We seek, among 9 crystals of space group Pmm2, a crystal whose effective hole mass is 0.22 mₑ, to within 0.01 mₑ. Candidates are calculated one after another with LDA in GPAW. Before these calculations, the structures were relaxed with PBEsol.

Earlier calculations give the minimum direct gap of every candidate. These values are collected in the following table.

```
candidate   minimum direct gap (eV)
Al4SbAs2P                       0.7
Zr3TiO8                         2.8
Ga5InP6                         1.3
ZrTiSnPbO6                      2.1
MgBeCd2Se4                      1.3
ZnBeCd2Se4                      1.0
Ga3As2P                         0.7
BeCd2PbSe4                      1.0
Zr3TiS8                         1.0
```

For crystals of space group Pmm2, previous results link the two properties. A larger minimum direct gap usually comes with a larger effective hole mass. This guides the choice. For MgBeCd2Se4, the first candidate, the calculation yields 0.27 mₑ. The next candidate, ZnBeCd2Se4, has a smaller minimum direct gap of 1.0 eV, since the last result was too high. It gives 0.21 mₑ. This value is close enough to the target of 0.22 mₑ. The search among the crystals ends here.